Finding a target substitution energy among bromine-doped crystals

Goal: a substitution energy of 1.1 eV, to within 0.2 eV. The candidates are 13 bromine-doped crystals. SevenNet-l3i5 calculations in SevenNet are run for one at a time. The change in volume per atom of every candidate is known from earlier calculations. Here they are.

| candidate | crystal structure | defect | change in volume (%) |
|---|---|---|---|
| ZnCd5Te5Se | P3m1 | Br-doped, cell of 36 atoms | 0.13 |
| Nb2BiSbS4 | P-3m1 | Br-doped, cell of 32 atoms | 1.42 |
| LiTaO3 | Cmcm | Br-doped, cell of 30 atoms | 5.42 |
| CuBS2 | I-42d | Br-doped, cell of 32 atoms | 2.60 |
| MgTe | wurtzite | Br-doped, −0.5% biaxial strain in the (0001) plane, cell of 36 atoms | −0.21 |
| IrO2 | P4_2/mnm | Br-doped, cell of 24 atoms | 4.36 |
| Ge4Te3Se | Pm | Br-doped, cell of 32 atoms | 0.70 |
| SiO2 | P6_322 | Br-doped, cell of 36 atoms | 2.65 |
| Mg2SeS | P3m1 | Br-doped, cell of 32 atoms | 0.61 |
| Cd6Te2Se3S | P3m1 | Br-doped, cell of 36 atoms | −0.12 |
| SiGeN2O | Cc | Br-doped, cell of 30 atoms | 4.09 |
| CsCl | CsCl type | Br-doped, cell of 32 atoms | 0.89 |
| CaTe | rock salt | Br-doped, cell of 32 atoms | −0.42 |

A rule from earlier results applies to bromine-doped crystals. Those with a larger change in volume per atom mostly have a higher substitution energy. So the change in volume per atom guides the choice.

For Br-doped MgTe, the first candidate, the calculation gives −0.4 eV.

This falls short. A larger change in volume per atom should help, so Br-doped Nb2BiSbS4 is tried. Its change in volume per atom is 1.42 %, its result 0.8 eV.

Too low. We move to a larger change in volume per atom and pick Br-doped CuBS2 (2.60 %). The result is 1.0 eV.

This is within the tolerance. It is the crystal we were looking for.